### Determination of the biaxial strain in the (0001) plane at which Al3SbAs2 (P3m1) attains a target density

The aim was to find the biaxial strain in the (0001) plane at which the density of Al3SbAs2 (P3m1) reached 3.87 g/cm³ within 0.01 g/cm³. This was determined from r2SCAN calculations in VASP. The grid of settings comprised -1, -0.5, 0, +0.5 and +1 % only.

The initial setting was 0 %, giving 3.90 g/cm³.

The value obtained so far was too high. Since stretching a crystal usually lowers its density, the next run used +0.5 %, which gave 3.87 g/cm³. This agreed with the target of 3.87 g/cm³ within the tolerance, and no more runs were needed after two runs.